We sought the biaxial strain in the (001) plane at which the density of Si16Ge2SnPb (Pm) reaches 3.20 g/cm³, within 0.01 g/cm³. The density was calculated with PBE in VASP. Only 0, +1.5, +3 and +4.5 % are available as settings for the runs.

We started at 0 %. This gives 3.44 g/cm³.
The current result is too high. Because stretching a crystal usually lowers its density, the search moved to +1.5 %, which gave 3.36 g/cm³.
A straight line through the last two runs points to about +4.5 %. The run at +4.5 %, the nearest setting, gives 3.20 g/cm³.
The target was 3.20 g/cm³, and this result is within the tolerance. The search ended after three runs.

The table below lists all runs in the order in which they were made.

\begin{tabular}{lr}
\hline
strain (\%) & density (g/cm³) \\
\hline
0 & 3.44 \\
1.5 & 3.36 \\
4.5 & 3.20 \\
\hline
\end{tabular}